We want to know the pressure at which LaCu2 (P6/mmm) has a volume per atom of 18.59 Å³, to within 0.10 Å³. The runs below were done with PBEsol in the unnamed plane-wave code. Calculations are available only at the following settings: 0, 2.5, 5, 7.5 and 10 GPa.

The search begins with a run at 0 GPa. The result is 19.77 Å³. The value so far is too high. Since pressure lowers the volume per atom, the next run moves to 5 GPa, which gives 18.60 Å³. This meets the target within the tolerance. In total the search took two runs.